For PdPtSiGe (Pmn2_1), the thickness of a film with (100) faces giving a surface energy of 1.214 J/m² within 0.020 J/m² is located with PBEsol calculations in VASP. Only 3.6, 5.3, 7.1 and 8.9 Å are supported as settings for new runs.

Starting at 5.3 Å, the result is 1.494 J/m². This is too high, and the direction is not yet known, so a second run is made at 8.9 Å. It gives 1.537 J/m². Since the result moved away from the target, 3.6 Å on the other side is taken next, with the result 1.209 J/m². The target of 1.214 J/m² is thus met within the tolerance, and the search is concluded after three runs.